There are 13 crystals of space group P4/nmm that contain sulfur to choose from. We want one with a density of 7.69 g/cm³, give or take 0.10 g/cm³. We calculate one candidate at a time with PBE in VASP.

The table below gives the known mean atomic mass of every candidate.

| candidate | mean atomic mass (u) |
|---|---|
| GdSeS | 89.4 |
| FeS | 44.0 |
| NdHS | 59.1 |
| BaNiS2 | 65.0 |
| LaHS | 57.3 |
| YFeAsS | 62.9 |
| BiHS | 80.7 |
| Pb2SeS | 131.4 |
| ZrSO | 46.4 |
| LuHS | 69.3 |
| LiGdSO | 53.1 |
| MoSO | 48.0 |
| LaAgSO | 73.7 |

Earlier results for crystals of space group P4/nmm that contain sulfur show a trend. Those with a higher mean atomic mass mostly have a higher density. I used this to choose the next candidate.

The first candidate is ZrSO. Its density comes out as 5.55 g/cm³. The result is below the target. The next candidate should have a higher mean atomic mass. We choose GdSeS, at 89.4 u. It gives 6.76 g/cm³. From the last two results, a straight line suggests a mean atomic mass near 122.4 u. We take Pb2SeS, whose mean atomic mass is 131.4 u. The result is 7.62 g/cm³. This result is within the tolerance, so the search is over. This is the crystal we wanted.